We look among 15 crystals that contain tantalum for one with a longitudinal speed of sound of 4.7 km/s, within 0.1 km/s. Each candidate is calculated separately with PET-OMat-S in UPET. The mean atomic mass is already known for every candidate and is listed below.

```json
[
  {"candidate": "Ta3NbSi2", "structure": "Fmm2", "mean atomic mass (u)": 115},
  {"candidate": "TaP", "structure": "I4_1md", "mean atomic mass (u)": 106},
  {"candidate": "TaW5N6", "structure": "Pm", "mean atomic mass (u)": 99},
  {"candidate": "Ta2W3MoC6", "structure": "Cm", "mean atomic mass (u)": 90},
  {"candidate": "TaNbO5", "structure": "Cm", "mean atomic mass (u)": 51},
  {"candidate": "ZrTaN2", "structure": "P-6m2", "mean atomic mass (u)": 75},
  {"candidate": "TaRu", "structure": "P4/mmm", "mean atomic mass (u)": 141},
  {"candidate": "Ta2CrC2", "structure": "R-3m", "mean atomic mass (u)": 88},
  {"candidate": "Ta5VC6", "structure": "C2/m", "mean atomic mass (u)": 86},
  {"candidate": "TaW3N4", "structure": "P-3m1", "mean atomic mass (u)": 99},
  {"candidate": "TaW", "structure": "CsCl type", "mean atomic mass (u)": 182},
  {"candidate": "ZrTaAlC", "structure": "P-3m1", "mean atomic mass (u)": 78},
  {"candidate": "TaMnO4", "structure": "C2/m", "mean atomic mass (u)": 50},
  {"candidate": "Ta8Co", "structure": "I4/mmm", "mean atomic mass (u)": 167},
  {"candidate": "TaFeO4", "structure": "I-4m2", "mean atomic mass (u)": 50}
]
```

In earlier work on crystals that contain tantalum, crystals with a higher mean atomic mass mostly had a lower longitudinal speed of sound. We rely on this trend, within crystals that contain tantalum, to pick the next candidate.

1. For Ta2CrC2, the first crystal we calculate, the longitudinal speed of sound is 5.7 km/s.
2. That is too high, so the next candidate has a higher mean atomic mass: TaRu, with 141 u. It gives 4.8 km/s.

We have found the crystal we were looking for, after two runs.